Choosing the share of Sb replaced by Nb that gives Sb2O5 (Cmcm) its target band gap

We seek the share of Sb replaced by Nb at which Sb2O5 (Cmcm) has a band gap of 4.6 eV (tolerance 0.1 eV). The band gap is calculated with HSE06@PBE, using GPAW 26.7.0. Before these calculations, the structures were relaxed with PBEsol. Only 0, 25, 50, 75 and 100 % may be used as settings for the runs.

At 0 % the result is 1.9 eV. Since the first run was already at an end of the range and came out too low, all remaining settings lie on one side. 50 % is next and gives 4.2 eV. Continuing in the same direction, at 75 % the result is 4.3 eV. Since the last step did not go far enough, 100 % is tried next, giving 4.6 eV. That lies within the tolerance, and the search is complete after four runs.